**Finding the biaxial strain in the (010) plane at which VW2MoS8 (Pmm2) reaches a target volume per atom**

We now ask at which biaxial strain in the (010) plane the volume per atom of VW2MoS8 (Pmm2) reaches 16.215 Å³, to within 0.040 Å³, and we answer this with calculations using PBE+D3(BJ) in GPAW. The only settings at which we can run the calculation are -3, -2, -1 and 0 %.

The first run, at −1 %, gives 16.792 Å³. So far the result is too high. Physics tells us that stretching a crystal usually gives it more volume, and following that hint we move to −2 %, where the value comes out at 16.514 Å³.

A linear estimate from the last two runs places the target near −3.1 %. The nearest setting we can use is −3 %, and there the calculation gives 16.239 Å³. This meets the target of 16.215 Å³ within the tolerance, which brings the search to an end.